The task was to identify which of 12 crystals of space group P3m1 has an elastic constant C11 of 133 GPa within 8 GPa. The elastic constant C11 was computed successively for individual candidates with PET-MAD-S 1.6 in UPET. The following table gives the mean nearest-neighbour distance of the candidates, taken from earlier calculations.

```
candidate,mean nearest-neighbour distance (Å)
Ga3SbAs2,2.484
Zn3HgTe2Se2,2.556
HfTi2MoN4,2.137
TiAgIrRu,2.686
Cd2HgTe3,2.838
CdSnPbTe3,3.135
InBAsP,2.152
Si4Ge2SnC3,2.008
Nb4As3C,2.505
AlGaIn2Sb4,2.723
ZnSiBi2,2.688
Cd6Se5S,2.624
```

The choice of candidates was guided by earlier results for crystals of space group P3m1, in which a larger mean nearest-neighbour distance mostly goes with a lower elastic constant C11.

The first candidate, HfTi2MoN4, gives an elastic constant C11 of 508 GPa. As the result exceeds the target, we turned to a crystal with a larger mean nearest-neighbour distance, namely CdSnPbTe3 (3.135 Å), which yields 61 GPa. To raise the result, we selected a crystal with a smaller mean nearest-neighbour distance: Cd2HgTe3, at 2.838 Å. Its calculation yields 54 GPa. The value for Cd2HgTe3 departs further from the target, against the expected trend, so the mean nearest-neighbour distance evidently does not determine the outcome alone. As the result falls short of the target, we turned to a crystal with a smaller mean nearest-neighbour distance, namely Cd6Se5S (2.624 Å), which yields 74 GPa. The value lies below the target. The next candidate, Ga3SbAs2, has a smaller mean nearest-neighbour distance of 2.484 Å and gives 111 GPa. With the value below the target, the search moved to InBAsP, a crystal with a smaller mean nearest-neighbour distance (2.152 Å), which gives 136 GPa. The result lies within the tolerance, and this crystal is therefore the one sought.